The aim is the biaxial strain in its plane at which Al5Ga3Te4Se4 (single layer) has a minimum direct gap of 1.045 eV, to within 0.020 eV. Calculations use PBEsol in GPAW. The choice is limited to -1.6, -0.8, 0, +0.8 and +1.6 %, since calculations are possible at these settings and at no others.

Starting at 0 %, the result is 1.220 eV. The value is too high. One run gives no direction, so the next run is at +0.8 %, giving 1.293 eV. Drawing a straight line through the last two results puts the target near -1.92 %. The run at -1.6 %, the nearest setting, gives 1.049 eV. This is within the tolerance. The search is complete after three runs.